## Screening of crystals that contain magnesium for a prescribed cohesive energy

Among 12 crystals that contain magnesium, one with a cohesive energy of 1.79 eV/atom within 0.08 eV/atom is searched for. Each candidate is calculated in turn with Hartree-Fock using VASP. Relaxation of the crystal structures had been carried out with r2SCAN in advance. The following table gives the mean atomic mass of each candidate, known in advance.

| candidate | structure | mean atomic mass (u) |
|---|---|---|
| MgTe | NiAs type | 76.0 |
| MgSe | wurtzite | 51.6 |
| MgSe | NiAs type | 51.6 |
| MgO | wurtzite | 20.2 |
| SrMgC4 | Cmmm | 26.7 |
| Mg2PN3 | Cmc2_1 | 20.3 |
| CaMgC4 | Cmmm | 18.7 |
| MgCdTe2 | P-3m1 | 98.0 |
| MgS | NiAs type | 28.2 |
| MgSe | rock salt | 51.6 |
| MgP2O6 | C2/m | 20.2 |
| MgC2 | P4_2/mnm | 16.1 |

Among crystals that contain magnesium, a higher mean atomic mass has mostly been found together with a lower cohesive energy in earlier calculations, and the search is guided accordingly. The first candidate is Mg2PN3, with a cohesive energy of 2.67 eV/atom. Too high. A higher mean atomic mass is chosen next, that of MgSe (wurtzite) (51.6 u), which yields 2.57 eV/atom. Since the value is too high, MgTe is calculated next for its higher mean atomic mass of 76.0 u. The result is 1.82 eV/atom. With 1.82 eV/atom, MgTe meets the target of 1.79 eV/atom. In all, three runs were made.